Which of 13 crystals of space group P3m1 has an isotopically pure lattice thermal conductivity at 300 K of 32.4 W/(m K), within 2.0 W/(m K)? I calculate the isotopically pure lattice thermal conductivity at 300 K candidate by candidate with PBEsol in VASP 6.6.1.

Before starting, I collect the known Debye temperature of each candidate from earlier calculations in a table.

\begin{tabular}{lr}
\hline
candidate & elastic Debye temperature (K) \\
\hline
YScInN3 & 579.81 \\
AlGa2P3 & 457.29 \\
ScCuS2 & 404.43 \\
ScAlAs2 & 213.75 \\
Al4AsP3 & 474.70 \\
Ga3AsP2 & 395.19 \\
ZnCd2Te3 & 176.33 \\
YScAlN3 & 731.41 \\
Al2GaSb3 & 271.56 \\
YScGaN3 & 545.49 \\
GaBPN & 752.08 \\
B2PN & 1233.51 \\
AlBP2 & 685.76 \\
\hline
\end{tabular}

For crystals of space group P3m1, earlier results show the Debye temperature and the isotopically pure lattice thermal conductivity at 300 K mostly rising together: a higher Debye temperature, a higher isotopically pure lattice thermal conductivity at 300 K. I choose the candidates with this in mind.

The first candidate is ScAlAs2, which gives 5.1 W/(m K). Since the result falls short of the target, I choose Ga3AsP2, with a higher Debye temperature of 395.19 K. It yields 39.6 W/(m K). The last value is too high. I continue with Al2GaSb3, whose Debye temperature of 271.56 K is lower, and get 32.4 W/(m K). This crystal is the one I was looking for, so the search ends here.